Calculations with PBE in VASP 6.6.1 are used to find the biaxial strain in the (001) plane at which SrCaTi2O6 (Pmm2) has a band gap of 2.078 eV, within 0.004 eV. Only the settings -1.5, -1, -0.5 and 0 % are available for runs.

The first run, at 0 %, gives 2.049 eV. −0.5 % was chosen next and gave 2.076 eV. It was selected because the first run, made at an extreme setting, gave a value that was too low, which leaves only the settings on one side. This lies within the tolerance of the target, and the search is stopped here.